Search among crystals that contain indium for a target density

Among 16 crystals that contain indium, a crystal with a density of 10.45 g/cm³, to within 0.10 g/cm³, was sought. Candidates were calculated one after another with HSE06, using the unnamed code. The following table gives the mean atomic mass of each candidate, which was known before the search began.

```
candidate   structure  mean atomic mass (u)
In3Au2          P-3m1                 147.7
In2SeS         P4/nmm                  85.2
In4CuPd        P4/mmm                 104.9
InCu5             R32                  72.1
TaNbIn2O8          P2                  52.6
Sc2InN3          C2/c                  41.1
InPd4Sn2Sb     I4/mmm                 112.5
NbIn             R-3m                 103.9
AlInSe2          Pmmn                  74.9
InCo4Sn2Sb     I4/mmm                  88.7
ZrInNi2      P6_3/mmc                  80.9
In2Cu2SnSb      P-4m2                  99.5
Zn2InN           R-3m                  64.9
In2Cu          P4/mmm                  97.7
LaSc3InN5        Imm2                  45.9
In4C3            R-3m                  70.8
```

Earlier results for crystals that contain indium showed that those with a higher mean atomic mass mostly had a higher density, and this guided the choice of candidates. For TaNbIn2O8, the first candidate, the calculated density was 7.26 g/cm³. The value lay below the target, so the search moved to a higher mean atomic mass. For InPd4Sn2Sb, with 112.5 u, the calculation gave 9.06 g/cm³. As the value fell short of the target, the next candidate was In3Au2, whose mean atomic mass was higher at 147.7 u. The result was 10.52 g/cm³. This crystal satisfied the requirement of 10.45 g/cm³, and the search closed after three runs.